This search looks for the share of Ir replaced by Cu at which the density of Ir (fcc) comes to 19.567 g/cm³, to within 0.700 g/cm³. PET-OMAD-S calculations, run in UPET 0.3.1. The grid of settings is fixed at 0, 25, 50, 75 and 100 %, so every run has to use one of these.

Run 1: 50 %, result 16.519 g/cm³.

The value is below target. To find the direction, a second run at 75 % gives 13.165 g/cm³.

A straight line through the last two runs reaches the target near 27 %. Nearest available setting 25 % gives 19.590 g/cm³.

The target is met within tolerance after three runs. No further runs.